**Which of the crystals that contain indium has the wanted effective hole mass**

Which of 12 crystals that contain indium has an effective hole mass of 0.323 mₑ, within 0.050 mₑ? The effective hole mass is calculated for one candidate at a time, with r2SCAN in VASP 6.6.1.

Earlier calculations give the minimum direct gap of each candidate. The table lists them.

```
candidate,minimum direct gap (eV)
Ga3In2As5 (Cm),0.4
InAlN2 (Cm),1.6
InP (zinc blende),1.0
AlIn2SbAs2 (Imm2),0.4
NaSrIn3P4 (P-43m),0.6
YScAlInN4 (Cm),2.2
InB2PN2 (P3m1),0.6
GaIn3P4 (Amm2),1.0
GaIn3N4 (Pm),0.4
Ga2InP3 (P3m1),1.4
In2SeS2 (Imm2),0.7
ScAlIn2O6 (R3),3.2
```

The choice is guided by earlier results. In crystals that contain indium, a larger minimum direct gap mostly comes with a larger effective hole mass.

The search begins with In2SeS2. It gives 1.018 mₑ.

That is too high. So a crystal with a smaller minimum direct gap comes next: Ga3In2As5, whose minimum direct gap is 0.4 eV. It gives 0.074 mₑ.

This falls short. A larger minimum direct gap should help, so NaSrIn3P4 is tried. Its minimum direct gap is 0.6 eV, its result 0.280 mₑ.

The result matches 0.323 mₑ within the tolerance. The search among the crystals stops here.